Film height of GeBiSbS4 (single layer) as a function of biaxial strain in its plane

At which biaxial strain in its plane does the film height of GeBiSbS4 (single layer) reach 9.506 Å, within 0.009 Å? Calculations with LDA in CP2K 2026.2 answer this. Values are available at 0, +0.5, +1 and +2 %. Other settings have no entries.

We start at 0 %. This gives 9.604 Å. At the end setting of the first run, the value was too high. So the search can only move one way. +0.5 % comes next, with a result of 9.558 Å. The last two runs give a linear estimate of about +1.07 %. The next run is at +1 %, the nearest available setting. It gives 9.512 Å. This is close enough to 9.506 Å. The search is complete.

All runs from this search are listed below in the order they were made.

```
strain (%)  height (Å)
0                9.604
0.5              9.558
1                9.512
```